The question here is at which biaxial strain in the (001) plane the volume per atom of NbMoN2 (Pmm2) reaches 10.462 Å³, within 0.020 Å³. I answered it with PET-OMat-S calculations in UPET. We were limited to runs at -3.6, -2.4, -1.2 and 0 %.

The search begins at 0 %. Here the result is 10.612 Å³. So far the result is too high. Since stretching a crystal usually gives it more volume, the next setting should be −1.2 %. The run with −1.2 % gives 10.451 Å³. This value is close enough to 10.462 Å³. No further runs are needed.